Target: a change in volume per atom of 0.981 %, within 0.200 %. Candidates: 12 point defects in crystals that contain tin. I calculate them one by one with PBE+D3(BJ), in VASP 6.6.1.

The distance to the site's neighbours of every candidate is already known from earlier calculations. I list them here.

\begin{tabular}{lrrr}
\hline
candidate & crystal structure & defect & mean distance to neighbours (Å) \\
\hline
Sn2SeS3 & P3m1 & 5.56\% Bi & 3.05 \\
SnS2 & P6\_3mc & As-doped, cell of 24 atoms & 2.74 \\
PtSn2Se2S4 & P3m1 & 25\% Sb & 2.62 \\
Mo2Sn2SeS7 & P3m1 & 25\% Re & 2.41 \\
ZrSnSe2S2 & P3m1 & N-doped, cell of 24 atoms & 2.18 \\
GeSn3Se8 & P-3m1 & V-doped, cell of 36 atoms & 2.51 \\
HfSn2SeS5 & P3m1 & 5\% Sb & 2.93 \\
ZrSn2S6 & P-3m1 & Ti-doped, cell of 36 atoms & 2.46 \\
HfSn3Se8 & P2/m & Te-doped, cell of 24 atoms & 2.91 \\
ZnSnSe2 & R3m & Bi-doped, cell of 28 atoms & 2.95 \\
HfSnS4 & P3m1 & 25\% P & 2.69 \\
Sn2Se3S & P-3m1 & 25\% Nb & 2.65 \\
\hline
\end{tabular}

Among point defects in crystals that contain tin, a larger distance to the site's neighbours has mostly gone with a larger change in volume per atom in earlier results. This guides my choice. The first calculation, for HfSn2SeS5 with 5% Sb, gives 0.498 %. That is below the target. Next is Bi-doped ZnSnSe2, with a larger distance to the site's neighbours of 2.95 Å. Result: 0.513 %. Too low a result was obtained, and the next candidate, Sn2SeS3 with 5.56% Bi, was picked for its larger distance to the site's neighbours of 3.05 Å. Its result is 0.995 %. This is the crystal I was looking for.